## Dependence of the band gap of Cs2GePbI6 (Fm-3m) on the share of I replaced by Br

This section describes how I searched for the share of I replaced by Br at which the band gap of Cs2GePbI6 (Fm-3m) equals 0.630 eV within 0.020 eV, with calculations at the PBE level in CP2K 2026.2. I took the geometries from a prior relaxation with PBEsol. Only 0, 33.3, 66.7, 83.3 and 100 % can be used as settings.

The first run, at 0 %, gives 0.466 eV. The value from the first run, taken at an end of the range, was too low. The settings left to try all lie on the same side of it. Of these, 66.7 % is next, with a result of 0.623 eV. That is close enough to the target of 0.630 eV, and no further runs were needed.